Target: an in-plane stress of −3.9 GPa, within 0.5 GPa, for Si9Ge7 (Pm). Setting varied: biaxial strain in the (010) plane. Method: Tersoff in LAMMPS 22 Jul 2025. No setting other than -2.4, -1.2, +1.2 and +2.4 % can be run.

Run one, at +2.4 %: 4.2 GPa. So far the result is too high. Because more stretching needs more tensile stress, the search moves to +1.2 %. The result there is 2.2 GPa.

By a linear estimate the target lies at about −2.5 %. The run at −2.4 %, the nearest setting, gives −5.0 GPa. Since the target falls between the values at −2.4 % and +1.2 %, the run at −1.2 %, between them, comes next and gives −2.4 GPa. Between −2.4 % and −1.2 % the result crosses −3.9 GPa, yet neither setting falls within tolerance. The nearer of the two is −2.4 %, giving −5.0 GPa. Interpolating linearly between them gives about −1.9 % for the target.